At which thickness of a film with (11-20) faces does AlGa2InSb4 (P3m1) reach an ionisation energy of 4.97 eV, within 0.02 eV? This is determined by calculations with PBEsol in Quantum ESPRESSO. Calculations are available only at 4.4, 6.6, 8.8 and 11 Å.

The first run, at 8.8 Å, gives 4.88 eV. Since the result falls short of the target and one run cannot show the trend, 6.6 Å is tried next. Result: 4.96 eV. This is within the tolerance, and the search ends.